For MoN (NiAs type), we look for the strain along [0001] under uniaxial stress that brings the transverse strain to 0.7 %, within 0.1 %. Each setting is calculated with PBEsol, using VASP. The available settings are -2.4, -1.2, +1.2 and +2.4 %. Runs at other values are not possible.

Run 1 is at +1.2 %. It gives −0.4 %. So far the result is too low. From physics we know that a crystal that is stretched in one direction usually shrinks across it. Following that, the next run is at −2.4 %, which gives 0.7 %. This is within the tolerance, so the search stops here.